# Search over biaxial strain in the (100) plane for a target volume per atom in Al2GaAs2P (Imm2)

Objective: a volume per atom of 21.05 Å³ ± 0.04 Å³ for Al2GaAs2P (Imm2), reached by adjusting the biaxial strain in the (100) plane. Method: PET-OMat-S+D3(BJ), run in UPET. No settings other than -3, -2, -1 and 0 % can be run.

The first run, at 0 %, gives 21.90 Å³. The result so far is too high, and stretching a crystal usually gives it more volume. On that basis the search continues with -2 %, which returns 21.33 Å³.

By a linear estimate the target lies at about -3.0 %. The nearest setting, -3 %, is run next and gives 21.05 Å³. That meets the target of 21.05 Å³ within the set tolerance, so no further runs are needed.